I looked for the biaxial strain in the (001) plane at which ZrHfTi2O8 (I-4) has a minimum direct gap of 2.97 eV, allowing 0.02 eV either way, and used LDA in VASP 6.6.1 for every run. All structures come from an earlier relaxation with PBE, and I used them as they were. The settings are limited to -2.4, -1.2, 0, +1.2 and +2.4 %, so any run has to use one of them.

I began with a run at 0 % and got 3.16 eV. The value is too high, and one run alone does not show the direction. A second run at +2.4 % gave 2.96 eV. Since this lies within the tolerance, no further runs were needed. The search took two runs in total.